Selecting a crystal with a target band gap from crystals that contain tellurium

Among 12 crystals that contain tellurium, the aim was to find one with a band gap of 1.6 eV within 0.1 eV. The band gap was calculated for one candidate at a time with r2SCAN+rVV10 in the unnamed code.

Values of the volume per atom from earlier calculations are given for all candidates in the table that follows.

| candidate | structure | volume per atom (Å³) |
|---|---|---|
| CdTe | zinc blende | 34.6 |
| Bi2Te3 | tetradymite | 35.0 |
| MoTe2 | P6_3/mmc | 25.7 |
| Bi2Te2Se | R-3m | 33.0 |
| BaTeH6 | Fm-3m | 23.3 |
| MoTe2 | P-6m2 | 26.5 |
| SnTe | rock salt | 31.7 |
| MoTe2 | 2H-MoS2 type | 25.7 |
| Sb2Te3 | tetradymite | 32.8 |
| TeO2 | P2_12_12_1 | 15.1 |
| TeO3 | C2/m | 13.5 |
| TiTe2 | CdI2 type | 27.3 |

Among crystals that contain tellurium, earlier results showed that the band gap was mostly smaller where the volume per atom was larger, and candidates were chosen accordingly.

The first candidate was Bi2Te2Se, for which the band gap came out as 0.5 eV.

The next candidate, MoTe2 (P6_3/mmc), was chosen for its smaller volume per atom of 25.7 Å³, because the previous value was too low. It gave 0.9 eV.

As the last result was too low, the search moved to a smaller volume per atom and took BaTeH6 (23.3 Å³), giving 1.6 eV.

This crystal met the requirement, and the search ended after three runs.